Our target is a density of 10.303 g/cm³, within 0.200 g/cm³, among 10 crystals of space group I4/mmm. The density is calculated one crystal at a time with SCAN in VASP.

Here are the candidates with their known mean atomic mass:

```
candidate,mean atomic mass (u)
La2PdO4,64.03
Co2Ir,103.36
Ba2TiO4,55.22
Ba2ZrO4,61.41
BaAl4,49.05
VMo4Si10,47.71
Ba2HfO4,73.88
YIr2Si2,105.90
CuAg2,93.10
Co2NiCu,60.03
```

Among crystals of space group I4/mmm, a higher mean atomic mass mostly goes with a higher density, according to earlier results. That helps us pick the next candidate.

We begin with Co2Ir, which gives 14.698 g/cm³. Since the result is above the target, we pick Ba2HfO4, with a lower mean atomic mass of 73.88 u. Result: 7.385 g/cm³. That is too low, so next we take a crystal with a higher mean atomic mass: CuAg2, whose mean atomic mass is 93.10 u. It gives 10.198 g/cm³. This is the crystal we were looking for, found after three runs.